For BaMg2P2 (P-3m1), we search for the biaxial strain in the (10-10) plane that gives a volume per atom of 23.7 Å³, within 0.1 Å³, using MACE-MPA-0+D3(BJ) as implemented in MACE 0.3.16. We compute this quantity only at -1.2, 0, +1.2 and +2.4 %.

Starting at 0 %, we obtain a value of 24.1 Å³.

So far the value is too high. The known trend that stretching a crystal usually gives it more volume points toward −1.2 %, and the run there produces 23.7 Å³.

This result lies within the tolerance, and the search ends.